Out of 12 crystals that contain tin, one with a volume per atom of 23.6 Å³ is wanted, within 0.6 Å³. The volume per atom of each candidate is calculated separately, with PBE in the unnamed code. The table below lists the mean atomic mass of each candidate, which is already known.

```
candidate   structure  mean atomic mass (u)
Sn3Cl2          P-3m1                    85
Sn2Te          P6/mmm                   122
SiSnTeSe3      P4/mmm                    85
Sn2Pb          I4/mmm                   148
Ge3SnN          Pm-3m                    70
SiSn5           P-3m1                   104
SnBi2O5        P4/mmm                    77
Sn4Se           Fd-3m                   111
SnSe3      Cu3Au type                    89
VSn              R-3m                    85
SnO3            Pm-3n                    42
GeSn2O3            Pm                    60
```

In earlier results for crystals that contain tin, the mean atomic mass and the volume per atom mostly rise together, so that a higher mean atomic mass tends to mean a larger volume per atom. The candidates are picked with this in mind.

First, VSn is calculated, giving 18.3 Å³.

Since the value is too low, the next choice is SiSn5, with a higher mean atomic mass of 104 u. The result is 33.9 Å³.

From the last two results, a straight line reaches the target at a mean atomic mass of roughly 91 u. The remaining candidate closest to this is SnSe3, at 89 u, and it gives 23.2 Å³.

That value is close enough to 23.6 Å³, so this crystal is the one sought, found after three runs.